Here the goal is a volume per atom of 33.43 Å³, to within 0.80 Å³, and the candidates are 15 crystals that contain strontium. Using PBEsol in GPAW 26.7.0, we calculate them one at a time. Here is the known mean atomic mass for each candidate:

```
candidate	structure	mean atomic mass (u)
Sr2AlCdHg4	R-3m	139.62
BaSrGe2O6	P4/mmm	46.62
Sr2HfSnO6	P4/m	56.84
SrPtGe3	I4mm	100.12
SrTiNiAs2	I-4m2	68.80
Sr3MgHF7	Amm2	35.10
SrZrZn6Ge3	P-6	71.73
SrTiO3	cubic perovskite	36.70
SrTiAl2O6	I-42m	28.54
Sr2TaAlO6	C2/m	47.92
Ba2SrTiMoO8	R3m	48.78
SrPb2	CdI2 type	167.34
SrAl2Ga2	Imm2	56.21
SrCaMn2O6	Fm-3m	33.36
Sr2NbAsTe6	P-3m1	110.87
```

For crystals that contain strontium, earlier results show that mean atomic mass and volume per atom tend to rise together: a higher mean atomic mass mostly means a larger volume per atom. We use this to pick the next candidate.

Our first calculation, for SrTiNiAs2, gives 19.59 Å³. The result is below the target, so we turn to a crystal with a higher mean atomic mass, namely Sr2AlCdHg4 (139.62 u), which gives 24.50 Å³. Since the value falls short, we look for a higher mean atomic mass and choose SrPb2, with 167.34 u. Its result is 33.79 Å³. That settles it: this crystal is the one we were after.